This section asks which of 15 crystals of four elements reaches a Young's modulus of 73.9 GPa, to within 2.0 GPa. Candidates are calculated one by one with Stillinger-Weber in LAMMPS. Earlier calculations give the volume per atom of every candidate. These values are collected in the table below.

<table>
<tr><th>candidate</th><th>structure</th><th>volume per atom (Å³)</th></tr>
<tr><td>Hg5TeSe2S2</td><td>C222</td><td>27.9</td></tr>
<tr><td>ZnHg3Te2S2</td><td>Cm</td><td>27.6</td></tr>
<tr><td>Zn3Cd2TeS4</td><td>R3m</td><td>23.3</td></tr>
<tr><td>Cd2HgTe2S</td><td>P3m1</td><td>30.7</td></tr>
<tr><td>Hg4TeSeS2</td><td>P1</td><td>27.8</td></tr>
<tr><td>Zn7HgSe2S6</td><td>Cm</td><td>21.3</td></tr>
<tr><td>ZnCdHgTe3</td><td>P1</td><td>31.9</td></tr>
<tr><td>ZnCd2Hg2S5</td><td>Cm</td><td>23.9</td></tr>
<tr><td>Zn3Cd2Te4Se</td><td>Imm2</td><td>29.3</td></tr>
<tr><td>Zn5Hg2SeS6</td><td>R3m</td><td>21.6</td></tr>
<tr><td>ZnHg3Se2S2</td><td>P3m1</td><td>25.1</td></tr>
<tr><td>Zn5TeSe2S2</td><td>R3m</td><td>22.9</td></tr>
<tr><td>Zn3Cd3Se2S4</td><td>P3m1</td><td>23.2</td></tr>
<tr><td>ZnHg8Te6S3</td><td>P31m</td><td>29.9</td></tr>
<tr><td>CdHg2Te2S</td><td>Imm2</td><td>30.6</td></tr>
</table>

The choice of candidates rests on earlier results for crystals of four elements. In these, the Young's modulus is mostly lower where the volume per atom is larger. The search starts with Zn5TeSe2S2, which gives 91.2 GPa. Since the result is too high, ZnHg3Te2S2 is chosen next for its larger volume per atom of 27.6 Å³. It yields 53.3 GPa. Line through the last two results: volume per atom ≈ 25.0 Å³. Nearest candidate left is ZnHg3Se2S2 at 25.1 Å³. It gives 64.0 GPa. A straight line through the last two results puts the target at a volume per atom of about 22.8 Å³. Of the crystals left, Zn3Cd3Se2S4 comes nearest (23.2 Å³) and gives 94.6 GPa. A straight line through the last two points indicates a volume per atom of about 24.5 Å³, and ZnCd2Hg2S5, whose volume per atom of 23.9 Å³ is the nearest among the rest, returns 75.0 GPa. With this result, the target of 73.9 GPa is met within the tolerance. The crystal sought has thus been found.